We wish to determine the biaxial strain in the (0001) plane for which Al2PN (R3m) has an in-plane stress of 1.84 GPa, allowing a tolerance of 0.30 GPa. Each trial is a calculation with PET-MAD-S 1.6, carried out in UPET 0.3.1. Runs may be carried out at -1.5, -0.75, +0.75 and +1.5 %, and at no other settings.

Starting at +1.5 %, we obtain 3.29 GPa.

As the value found so far is too high and more stretching needs more tensile stress, the search continues with +0.75 %. The result at this setting is 1.70 GPa.

At +0.75 % we obtain 1.70 GPa, which is within the required tolerance of the target. This concludes the search after two runs.

For reference, interpolation between the runs gives about +0.816 % as the setting for exactly 1.84 GPa.